**Finding the biaxial strain in the (11-20) plane that gives CoCu3 (R-3m) the density I want**

Which biaxial strain in the (11-20) plane brings the density of CoCu3 (R-3m) to 8.86 g/cm³, within 0.02 g/cm³, can be answered with MACE-MPA-0 calculations in MACE, and that is what was done here. Keep in mind that the available settings are limited to -4.5, -3, -1.5 and 0 %.

The search begins at −3 %, which gives 9.18 g/cm³.

Because stretching a crystal usually lowers its density, a result that is too high points toward 0 %. Running that setting gives 8.87 g/cm³. This is close enough to the target of 8.86 g/cm³, and the search ends after two runs.